Here there are 17 crystals of four elements, and the goal is the one whose band gap comes to 1.120 eV, within 0.200 eV. Each candidate is calculated separately with HSEsol, using VASP. The starting point is a set of structures relaxed with PBEsol, a different method from the one behind these results. Here is the mean atomic mass for each candidate, known before we start:

```
candidate	structure	mean atomic mass (u)
Mg4ZrSnO8	F-43m	31.1
LaLu4Y3O12	Pm	64.9
Zr2HfTiSe8	Amm2	86.7
Mg2ZrGeO6	Pmm2	30.8
Sc2ZnSiO6	P2_1/c	27.9
AlIn2P2N	P3m1	55.4
Ga2SiGeO7	Cm	32.0
Al6InAs2P5	Imm2	41.5
TaV2BiO10	P4	46.6
Al6InSb5As2	Imm2	74.0
Cd2GeSnP4	I-4	67.5
Y2ScAl3N6	P3m1	32.3
KLaZr2O6	Amm2	45.6
Y2AlIn2N5	R-3m	50.4
TiSnPb2O6	Amm2	67.7
ZrHf2TiO8	P-4m2	52.0
Al2In2As3P	Pm	67.4
```

For crystals of four elements, earlier results show that the mean atomic mass and the band gap mostly move in opposite directions, with a higher mean atomic mass going along with a smaller band gap, and that guides the search.

The first calculation is for Mg4ZrSnO8, and the result is 4.218 eV.

The value lies above the target. A crystal with a higher mean atomic mass should help, so LaLu4Y3O12 (64.9 u) is next, giving 6.159 eV.

The rule of thumb let us down with LaLu4Y3O12, whose result moved away from the target. The mean atomic mass is only part of the picture, and we continue. We're above the target, so we pick Zr2HfTiSe8, whose mean atomic mass of 86.7 u is higher. That gives 0.985 eV.

So the search stops here, since this crystal is the one we were after, found after three runs.